Which pressure yields a density of 3.312 g/cm³ (within 0.010 g/cm³) for SiC (P6_3mc)? We answer with PBE calculations in Quantum ESPRESSO 7.5. Runs are possible at 0, 5, 10 and 15 GPa, and at no other setting.

At 5 GPa, the first calculation yields 3.247 g/cm³. The current result is too low. We use the fact that pressure raises the density and choose 10 GPa as the next setting. This run gives 3.315 g/cm³. We accept this result, since it falls within the tolerance around the target 3.312 g/cm³. The search ends after two runs.